This search finds the biaxial strain in the (001) plane that gives BaSnO3 (cubic perovskite) a minimum optical phonon frequency of 117.28 cm⁻¹, within 0.40 cm⁻¹. Each run is a PBE+D3 calculation in VASP 6.6.1. Calculations are available only at -0.5, 0, +0.5 and +1 %.

The search starts at +0.5 %, which gives 114.40 cm⁻¹.

This is too low, and a single run does not show which way to go. A second run at +1 % gives 110.89 cm⁻¹.

The linear estimate from the last two runs is about +0.09 %. The closest setting available is 0 %, which gives 117.52 cm⁻¹.

This matches the target within the tolerance. The search ends here, after three runs.